We search 16 crystals that contain vanadium for a maximum zone-centre phonon frequency without LO shift of 679.27 cm⁻¹, within 20.00 cm⁻¹, and calculate the maximum zone-centre phonon frequency without LO shift for one candidate at a time with PET-OMat-S in UPET.

The following table shows the bulk modulus of the candidates, which earlier calculations provide.

```
candidate   structure  bulk modulus (GPa)
Sr2VPtO6       P4/mmm               165.4
TiVPb2O6       P4/mmm               164.8
Ti3V3Si2Ge      P-62m               156.5
Li2VGaO4         C2/m               121.8
ZrTaV2Si8        C222               159.6
TaVC2            P3m1               197.1
VCrSi2           P2_1               174.5
TiV3O8           Pmmm               223.7
Ta6V7            R-3m               182.2
TaVC2           P-6m2               231.8
HfV3Si4            Pm               165.4
VSnPbC           P3m1                63.4
LiLaVAs2         Pmmm                69.1
Ta3V3Sb2         Pmm2               161.1
Ta3VN2           P3m1               247.0
Nb4V2C3         P-3m1               208.2
```

To choose the next candidate, I rely on earlier results for crystals that contain vanadium: those with a higher bulk modulus mostly have a higher maximum zone-centre phonon frequency without LO shift. We begin the search with TiV3O8. Its maximum zone-centre phonon frequency without LO shift comes out as 770.31 cm⁻¹. This is above the target, so we pick a crystal with a lower bulk modulus next: TaVC2 (P3m1), with a bulk modulus of 197.1 GPa. It gives 668.11 cm⁻¹. This matches 679.27 cm⁻¹ within the tolerance, so the search ends here after two runs.